### Finding a crystal with a chosen volume per atom among crystals of space group R3m

Which of 12 crystals of space group R3m has a volume per atom of 24.52 Å³, within 0.60 Å³? To find out, we calculate the volume per atom of one candidate after another with SevenNet-l3i5 in SevenNet 0.13.0.

Each candidate's mean atomic mass, which is known beforehand, is given below.

| candidate | mean atomic mass (u) |
|---|---|
| AlGaIn2P4 | 56.3 |
| ScInCd3O6 | 53.9 |
| MgZn4S5 | 44.6 |
| Al3In2As3P2 | 59.7 |
| Ca3SiO5 | 25.4 |
| GaIn3As2P2 | 78.2 |
| Zn4CdTe2Se3 | 86.6 |
| CdZnS2 | 60.5 |
| KNaNb2O6 | 34.4 |
| HfMoSiC | 78.6 |
| Hf2Nb2VC5 | 65.4 |
| Cd2TeS | 96.1 |

In earlier results for crystals of space group R3m, crystals with a higher mean atomic mass were mostly found to have a larger volume per atom. This is taken into account when selecting the next candidate. For Ca3SiO5, the first crystal calculated, the result is 14.03 Å³. This is too low, so a crystal with a higher mean atomic mass is next: Al3In2As3P2, whose mean atomic mass is 59.7 u. It gives 24.71 Å³. The search is complete after two runs, with this crystal as the result.